The aim of this search is a change in volume per atom of 0.84 % within 0.10 % among 10 lead-doped crystals. The change in volume per atom of each candidate was calculated individually with LDA in CP2K 2026.2.

The distance to the site's neighbours of each candidate is known from earlier calculations and is listed below.

| candidate | crystal structure | defect | mean distance to neighbours (Å) |
|---|---|---|---|
| Al5InN6 | Cm | Pb-doped, cell of 24 atoms | 2.23 |
| In5AgSe8 | P-42m | Pb-doped, cell of 28 atoms | 2.80 |
| Bi2Sb2Te5Se | P-1 | Pb-doped, cell of 30 atoms | 3.10 |
| GaInSbAs | R3m | Pb-doped, cell of 28 atoms | 2.76 |
| AlGa2InAs4 | Pm | Pb-doped, cell of 32 atoms | 2.69 |
| Si2GeSn | Pm | Pb-doped, +1.5% biaxial strain in the (010) plane, cell of 32 atoms | 2.63 |
| NaBi2 | cubic Laves | Pb-doped, cell of 24 atoms | 3.22 |
| InP | rock salt | Pb-doped, cell of 32 atoms | 2.79 |
| Ag2BrCl | R-3m | Pb-doped, cell of 28 atoms | 2.93 |
| InTe | rock salt | Pb-doped, cell of 32 atoms | 3.11 |

For lead-doped crystals, earlier calculations show that the change in volume per atom mostly falls as the distance to the site's neighbours rises: a larger distance to the site's neighbours usually comes with a smaller change in volume per atom. This guided my choice.

For the first candidate, Pb-doped GaInSbAs, the calculation gives 1.09 %.

The value is above the target. Moving to a larger distance to the site's neighbours, I calculated Pb-doped In5AgSe8, whose distance to the site's neighbours is 2.80 Å, and found 0.34 %.

Because this is too low, I picked Pb-doped InP next, with a smaller distance to the site's neighbours (2.79 Å). The calculation yields 0.81 %.

With this result, the crystal meets the target value 0.84 %, and no further candidates were needed.